Which of 12 crystals of space group P3m1 has a minimum direct gap of 5.9 eV, within 0.2 eV? I calculate the minimum direct gap one candidate at a time with WC in SIESTA.

For each candidate, the formation energy is already known from earlier calculations:

| candidate | formation energy (eV/atom) |
|---|---|
| CuBiNF | -0.2480 |
| MgZnCdSe3 | -0.7915 |
| LiAlS2 | -1.1672 |
| Y2AlInN4 | -1.2554 |
| ZnBe3Se4 | -0.6782 |
| HgPbS2 | -0.3895 |
| MgPb2Se2S | -0.8658 |
| CsKHfF6 | -3.6930 |
| Al2Ga3InAs6 | -0.3364 |
| MgZn5Te3Se3 | -0.4741 |
| NaLiS2 | -0.9579 |
| CsHfTlF6 | -3.4125 |

For crystals of space group P3m1, earlier results show formation energy and minimum direct gap mostly moving in opposite directions: a higher formation energy usually means a smaller minimum direct gap. I pick candidates accordingly.

I start with ZnBe3Se4, which gives 2.7 eV. Below the target, so the next candidate should have a lower formation energy. Y2AlInN4, at -1.2554 eV/atom, gives 1.2 eV. The run for Y2AlInN4 goes against the tendency. Other factors besides the formation energy matter. Since the value falls short, I move to a lower formation energy and choose CsKHfF6 (-3.6930 eV/atom). The result is 7.5 eV. Fitting a straight line to the last two results gives a formation energy of about -3.0739 eV/atom. The nearest candidate left is CsHfTlF6, at -3.4125 eV/atom, which gives 5.9 eV. This crystal meets the target, which ends the search after four runs.